Task: among 13 crystals that contain phosphorus, find one with a density of 3.14 g/cm³ ± 0.08 g/cm³. Each candidate is calculated separately with PBEsol+D3(BJ) in GPAW 26.7.0. For all candidates, the mean atomic mass is known in advance:

```
candidate            mean atomic mass (u)
Al2InAsP2 (I-4m2)                    50.9
AlGa2As2P (I-4m2)                    57.9
AlGaIn2As2P2 (Cmm2)                  67.3
Al2AsP (Pmn2_1)                      40.0
AlGa2SbP4 (P-4m2)                    51.5
Mg2SiGeP4 (I-4)                      34.2
Ga6AsP5 (Pmm2)                       54.0
GaInP2 (P3m1)                        61.6
RbCaInP2 (P-4m2)                     60.5
CaZn2P2 (P-3m1)                      46.6
Al4P3N (Amm2)                        26.9
GaP (zinc blende)                    50.3
AlInSbP (Pmm2)                       73.6
```

The mean atomic mass serves as a guide here, since earlier results for crystals that contain phosphorus show that a higher mean atomic mass mostly comes with a higher density. First run: GaInP2, giving 4.59 g/cm³. Above the target. Next is Mg2SiGeP4, whose mean atomic mass is lower at 34.2 u, with a result of 2.73 g/cm³. From the last two results, a linear estimate puts the target near a mean atomic mass of 40.2 u. The next candidate is therefore Al2AsP, with 40.0 u. It gives 3.14 g/cm³. This crystal is the one sought, and the search ends here.